## Finding the biaxial strain in the (11-20) plane at which CdSe (wurtzite) reaches a target volume per atom

Calculations with bond-order in LAMMPS 22 Jul 2025 were used to determine the biaxial strain in the (11-20) plane at which CdSe (wurtzite) attains a volume per atom of 28.101 Å³, within 0.050 Å³. Within this study, runs can be made at -1.6, -0.8, 0, +0.8 and +1.6 % and at no other setting.

A first calculation at 0 % results in 27.617 Å³. At this stage the result was too low. It is known that stretching a crystal usually gives it more volume, so +0.8 % was chosen next, giving 27.870 Å³. From a straight line through the two most recent points, the target lies at roughly +1.53 %. At +1.6 %, the closest setting available, we obtain 28.122 Å³. No further settings were tried, as this value falls within the tolerance. The search thus required three runs.

Below, each run discussed in this section is listed in the sequence in which it was made.

```
strain (%)  volume per atom (Å³)
0                         27.617
0.8                       27.870
1.6                       28.122
```